# Finding the strain along [110] under uniaxial stress that gives BaCu2S2 (I4/mmm) a desired transverse strain

Suppose we need the transverse strain of BaCu2S2 (I4/mmm) to be 0.246 %, within 0.050 %. Calculations with r2SCAN in VASP 6.6.1 tell us which strain along [110] under uniaxial stress achieves this. Calculations are available only at the following settings: -1.5, -0.75, +0.75 and +1.5 %.

Starting at -1.5 %, the result is 0.547 %. The value so far is too high. Since a crystal that is stretched in one direction usually shrinks across it, the next setting to try is -0.75 %, which gives 0.264 %. Since this agrees with 0.246 % within the tolerance, the search is complete after two runs.